For Zn2SeS (R3m), the pressure is varied until the density comes to 4.834 g/cm³ within 0.010 g/cm³. Runs use LAMMPS with Stillinger-Weber. The available settings are 0, 1.5, 3 and 4.5 GPa. Runs at other settings are not possible.

The search starts at 0 GPa with a result of 4.684 g/cm³. The value is too low, and pressure raises the density. The next setting is therefore 3 GPa, with a result of 4.841 g/cm³. The tolerance is met, which completes the search after two runs. Interpolated setting for exactly 4.834 g/cm³: about 2.87 GPa.